Selection of a crystal with a given maximum zone-centre phonon frequency without LO shift from crystals of space group P-6m2

The question is which of 13 crystals of space group P-6m2 has a maximum zone-centre phonon frequency without LO shift equal to 666.9 cm⁻¹ to within 20.0 cm⁻¹. Candidates are calculated one after another with SevenNet-l3i5, using SevenNet.

The volume per atom of each candidate, known from earlier calculations, is listed below.

```
candidate	volume per atom (Å³)
Sc2AlSb3	25.81
LuFe6Si3Ge3	13.16
NaZnCO3F	11.77
Na2LiNbO4	13.26
ZnAl2PbO6	11.91
InAgAu2	19.51
Ti2PBr	16.64
RbYMn2O6	12.99
AgAu2Sb	20.25
TaPbSe2	24.82
TiPbN2	14.67
Ba2Sc2As2C	26.88
Al2AgAuO4	11.47
```

Among crystals of space group P-6m2, a larger volume per atom has mostly gone with a lower maximum zone-centre phonon frequency without LO shift in earlier results. The next candidate is chosen on this basis.

The search begins with ZnAl2PbO6, which gives 700.8 cm⁻¹. To lower the result, LuFe6Si3Ge3 is chosen, whose volume per atom is larger (13.16 Å³). Its value is 397.1 cm⁻¹. To raise the result, RbYMn2O6 is chosen, whose volume per atom is smaller (12.99 Å³). Its value is 664.4 cm⁻¹. This crystal meets the criterion, which concludes the search.